Among 12 films that contain sodium, one with an ionisation energy of 5.398 eV, within 0.100 eV, is sought. Candidates are calculated one at a time with PBE in Quantum ESPRESSO. Each candidate's band gap is known from earlier calculations and appears in the following table.

```
candidate         crystal structure                    film  band gap (eV)
Na2Au2TeSe(010)                Amm2                   7.0 Å            1.4
Na6HgPb2O6(110)                   –  7 Å, Pb at the surface            1.4
NaSb(001)                    P2_1/c                  16.7 Å            0.7
NaBiSeS(11-20)                  R3m                   8.3 Å            1.7
NaLuO2(001)                I4_1/amd                   5.0 Å            2.8
Na2TaNbO6(11-20)                R-3                  11.1 Å            2.8
NaBr(001)                 rock salt                   9.1 Å            4.2
RbNaHI(110)                    P4mm                   6.1 Å            3.2
Na3BrCl2(11-20)               P-6m2                   4.0 Å            4.8
KNaGeF6(110)                  F-43m                   5.9 Å            5.5
NaCuCl2(11-20)                 P3m1                   8.1 Å            2.1
Na2ZnGeO4(010)                 C2/m                   7.6 Å            1.3
```

Within films that contain sodium, band gap and ionisation energy mostly rise together in earlier results, with a larger band gap giving a higher ionisation energy. This guides which candidate comes next.

First up is NaSb(001), with a result of 3.450 eV. The value falls short, so the next candidate has a larger band gap: NaLuO2(001) (2.8 eV), giving 4.574 eV. A linear estimate puts the target near a band gap of 4.3 eV, so NaBr(001), the nearest remaining at 4.2 eV, comes next. The result is 6.395 eV. By a straight line through the last two results, the target lies at a band gap of roughly 3.4 eV. Next is RbNaHI(110) (3.2 eV), with a result of 4.581 eV. No untried candidate has a band gap between 3.2 eV and 4.2 eV, which is where the results so far and the search rule put the wanted crystal. The search therefore stops. Its closest result was 4.581 eV, for RbNaHI(110).